At which biaxial strain in the (100) plane does the density of Ge3Sn3N8 (Pm) come to 5.44 g/cm³, within 0.01 g/cm³? Calculations with PBE, performed in GPAW, are used to answer this. Calculations are available only at the following settings: 0, +0.75, +1.5 and +2.25 %.

At 0 %, the initial run gives 5.48 g/cm³. The value so far is too high. Since stretching a crystal usually lowers its density, the next run uses +1.5 %, which gives 5.40 g/cm³. From a straight line through the previous two points, the target should be reached at roughly +0.75 %. The next run, at +0.75 %, gives 5.44 g/cm³. The result is close enough to the target, and the search stops after three runs.